Sifting through crystals of space group R-3m in pursuit of a given elastic constant C12

Among 12 crystals of space group R-3m, is there one whose elastic constant C12 comes to 48.35 GPa, within 2.00 GPa? The elastic constant C12 of each candidate is worked out in turn, using PBE+D3(BJ) in CP2K. Earlier calculations already give the volume per atom of each candidate, as the table below shows.

```
candidate  volume per atom (Å³)
MgTl2As2                  26.72
RbKSn2O3                  22.68
CsBiO2                    20.52
MgAl2As2                  21.29
Bi2S3                     25.35
Sb2S3                     23.60
LiAsO2                    10.58
RbBiO2                    18.97
KBiO2                     17.70
BaHgO2                    24.73
AgAsS2                    18.49
ZnPb3S4                   23.33
```

Among crystals of space group R-3m, a larger volume per atom has usually gone together with a lower elastic constant C12. That pattern steers the search. Beginning with RbKSn2O3, we obtain an elastic constant C12 of 20.69 GPa. Too low, so we turn to a smaller volume per atom, choosing KBiO2 (17.70 Å³), which gives 47.12 GPa. This is the crystal being sought, so the search ends here.